For NaH (rock salt), the aim is to find the share of Na replaced by K at which the bulk modulus comes to 15.8 GPa within 0.5 GPa. Calculations with PBE, carried out in GPAW 26.7.0, settle the matter. Runs are possible at no settings other than 0, 25, 50, 75 and 100 %, so the question can be answered only to within the spacing of this set.

Starting at 0 %, one obtains 23.6 GPa. The search began at an end of the available settings, where the result proved too high. With every remaining option on the opposite side, the natural next step was 25 %, and it produced 20.0 GPa. A straight line through the last two runs reaches the target at about 54 %. The nearest available setting is 50 %, which gives 17.6 GPa. Taking the last two results as lying on a straight line gives an estimate of about 69 % for the target. The closest setting available is 75 %, where the calculation gives 15.8 GPa. That is close enough to 15.8 GPa, so no further run is needed.

Taken together, the runs form the sequence set out in the following table.

```
share replaced (%)  bulk modulus (GPa)
0                                 23.6
25                                20.0
50                                17.6
75                                15.8
```